The question is which of 10 crystals of space group P3m1 has an effective electron mass of 0.10 mₑ, within 0.02 mₑ. The effective electron mass is calculated for one candidate at a time, with r2SCAN in VASP 6.6.1. For each candidate, earlier calculations provide the band gap. The table collects these values.

```
candidate   band gap (eV)
Cd8Te3Se4S            0.8
AlGaInP3              1.5
Si3GeO8               5.5
Si5GeC6               2.1
CdSnPbS3              0.7
MgZnHgS3              1.3
Zn5HgS6               1.4
BaTiO3                2.4
KNa5Sb2               0.9
Zn5HgTe6              0.9
```

We use a rule from earlier results for crystals of space group P3m1. In these crystals, the effective electron mass mostly rises with the band gap. So a larger band gap points to a larger effective electron mass.

The first crystal tried is Si5GeC6. The result is 0.45 mₑ. The value lies above the target. So the next candidate should have a smaller band gap. We take KNa5Sb2, whose band gap is 0.9 eV. The result is 0.13 mₑ. A linear estimate suggests a band gap of about 0.8 eV. No remaining candidate is closer to this than Cd8Te3Se4S, at 0.8 eV. The calculation gives 0.10 mₑ. This value is close enough to 0.10 mₑ. The search is complete after three runs.